Which of these 16 crystals of four elements has an effective electron mass of 1.25 mₑ, within 0.04 mₑ? We'll check them one by one, using PBEsol in SIESTA. Structures first, then these numbers. The structures were relaxed with r2SCAN.

We already know the band gap of each candidate from earlier calculations. Here they are.

```
candidate            band gap (eV)
HfSiGeO6 (P2)                 4.49
Mg4PbTe4Se (R3m)              1.43
Na2TaNbO6 (Pmm2)              2.04
K3MgCd2F9 (P-3m1)             4.12
Hf2SiGeO8 (I-4)               4.45
LaScTa2O8 (P2)                3.86
NbGa2SbO8 (Cm)                2.32
ScAl2In3N6 (P2/m)             0.95
MgCd2Hg3S6 (P3m1)             0.39
Ca4BiAsO (Cmcm)               1.01
Sr3Hf2TiO9 (P4/mmm)           1.83
NaCdBO3 (C2/c)                2.03
HfAl2PbO6 (P4/mmm)            2.11
ScTaPb2O6 (Fm-3m)             2.50
NbAl2SbO8 (Cm)                2.81
Ba3HfTi2O9 (Pmm2)             2.09
```

Earlier results for crystals of four elements show a pattern. Those with a larger band gap mostly have a larger effective electron mass. We use that to pick the next candidate.

Let's begin with Sr3Hf2TiO9. We get 0.66 mₑ. That's below the target. We go for a larger band gap: NbAl2SbO8, with 2.81 eV. Result: 0.60 mₑ. With NbAl2SbO8 we drifted away from the target. So there's more to it than the band gap. Let's continue. The next candidate, Hf2SiGeO8, has a larger band gap of 4.45 eV, chosen because the last result was too low. Its result is 1.25 mₑ. This crystal fits. The search ends here.